For BaTiO3 (R3m), the share of Ti replaced by Sn is sought at which the lattice parameter a equals 5.823 Å within 0.009 Å. The search uses PBE as implemented in VASP. The available runs are restricted to 0, 25, 50, 75 and 100 %.

Starting at 100 % yields 5.924 Å. The first run was made at one end of the range of settings, and its value came out too high. Only settings on one side of it therefore remain, so 75 % was run next, giving 5.869 Å. On a linear estimate from the two most recent runs, the target lies near 54 %. A run at 50 %, the nearest available setting, gives 5.827 Å. This falls within tolerance, so the search is complete after three runs.